The task is to identify which of 11 crystals of space group C2 that contain selenium has a minimum direct gap of 2.6 eV, within 0.1 eV. The minimum direct gap is calculated with HSE06@PBE in GPAW 26.7.0, one candidate at a time. Structural relaxation was carried out beforehand with a different method, PBEsol. The mean atomic mass of each candidate is already known and is listed below.

```
candidate    mean atomic mass (u)
ZnHgSnSe2S2                 86.68
SiSnSe2S2                   61.48
Al3InCd2Se8                 75.17
MgGa2Se2S2                  55.12
CdHgSnSe2S2                 93.40
ZnIn4CdSe8                  90.63
Si3SeO8                     24.27
Al2CdTe2Se2                 82.79
SiSnSe4                     77.11
ZnCdBi4Se8                 117.53
In2Au2Se3O3                 90.85
```

Among crystals of space group C2 that contain selenium, a higher mean atomic mass has in earlier results mostly gone with a smaller minimum direct gap, and the selection is guided accordingly. Starting with SiSnSe4, one obtains a minimum direct gap of 1.8 eV. The value is below the target. A lower mean atomic mass is therefore sought, and SiSnSe2S2 (61.48 u) is calculated next, giving 2.6 eV. Accordingly, this is the crystal sought, and the search is concluded.